# Finding the share of Al replaced by Sc at which AlN (wurtzite) reaches a target volume per atom

We look for the share of Al replaced by Sc at which AlN (wurtzite) has a volume per atom of 12.69 Å³. A difference of 0.10 Å³ is allowed. The runs use PBEsol in VASP. The choice is limited to 0, 33.3, 50, 83.3 and 100 %. A run at a setting in between is not possible.

We start at 0 %. The result is 10.46 Å³. The first run used the setting at one end of the range, and its result was too low. Only settings on one side remain. The next run uses 33.3 % and gives 11.49 Å³. A straight line through the last two runs reaches the target at about 72 %. The nearest available setting is 83.3 %. It gives 12.67 Å³. The result lies within the tolerance of the target value. We stop.

The next table gives every run from this text, from first to last.

<table>
<tr><th>share replaced (%)</th><th>volume per atom (Å³)</th></tr>
<tr><td>0</td><td>10.46</td></tr>
<tr><td>33.3</td><td>11.49</td></tr>
<tr><td>83.3</td><td>12.67</td></tr>
</table>